I looked for a crystal among 10 crystals of four elements with a Young's modulus of 101 GPa, give or take 10 GPa. Each candidate was calculated in turn with PET-OMat-S in UPET.

The table below gives the volume per atom of each candidate, taken from earlier calculations.

```
candidate     structure  volume per atom (Å³)
Ti2Nb3CrN6           Cm                  10.2
TaNbV2N4             Pm                   9.9
HfAlSiC             R3m                  14.5
Cd2HgTe2S          P3m1                  33.0
Ba2La2CuO6       I4/mmm                  17.6
Mn2Fe2Ni7Pt5      I-42m                  12.9
HfIn2GeO7            Cm                  14.5
YSc2AlN4             Cm                  11.7
AlGaIn2Sb4           Cm                  33.2
GaAuTeS              Pm                  28.5
```

Among crystals of four elements, a larger volume per atom has mostly gone with a lower Young's modulus in earlier results, so I let that guide which candidate to try.

The first candidate is GaAuTeS, and its Young's modulus comes out as 20 GPa.

Since the result is below the target, I picked Ba2La2CuO6, with a smaller volume per atom of 17.6 Å³. Its result is 107 GPa.

This crystal fits the target within the tolerance, and I stopped the search after two runs.